### Finding the biaxial strain in the (001) plane that gives TiO2 (Fd-3m) a prescribed minimum direct gap

For TiO2 (Fd-3m), the minimum direct gap depends on the biaxial strain in the (001) plane. The aim is to find the setting that gives 3.205 eV within a tolerance of 0.009 eV, and LDA calculations in VASP are used for this. The settings at which a calculation may be performed are restricted to 0, +0.75, +1.5 and +2.25 %.

At 0 %, the calculation yields 3.304 eV. The first run is made at an extreme setting and yields a value that is too high. The remaining settings all lie on one side of it, so +1.5 % is chosen next. The result is 3.228 eV. The linear estimate from the last two runs is about +1.95 %. Since +2.25 % is the nearest available setting, it is chosen, and it gives 3.184 eV. The target 3.205 eV lies between the results for the neighbouring settings +1.5 % and +2.25 %, but neither result falls within the tolerance. The closest is obtained with +2.25 %, namely 3.184 eV. A straight line between the two results reaches the target at about +1.89 %.

A summary of all runs is given in the following table, arranged in the order in which they were made.

```
strain (%)  minimum direct gap (eV)
0                             3.304
1.5                           3.228
2.25                          3.184
```